We look for the share of In replaced by Ga that brings the mean nearest-neighbour distance of InSb (zinc blende) to 2.7812 Å, with a tolerance of 0.0050 Å. Each run uses PBE in SIESTA. You can run the calculation only at 0, 25, 50, 75 and 100 %.

You start at 100 % and obtain 2.7078 Å. Since the first run sits at an end of the available range and falls short of the target, the search continues on the one side that is left. The next run uses 75 % and gives 2.7404 Å. A linear estimate from the last two runs points to about 44 %. You take the closest setting, 50 %, and get 2.7681 Å. The direction is right and the step too small. A run at 25 %, further on, gives 2.7930 Å. No setting reaches the target of 2.7812 Å. The neighbouring settings 25 % and 50 % give results on either side of it, but neither lies within the tolerance. The closer one is 25 %, with 2.7930 Å. A straight line between the two results crosses the target at about 37 %.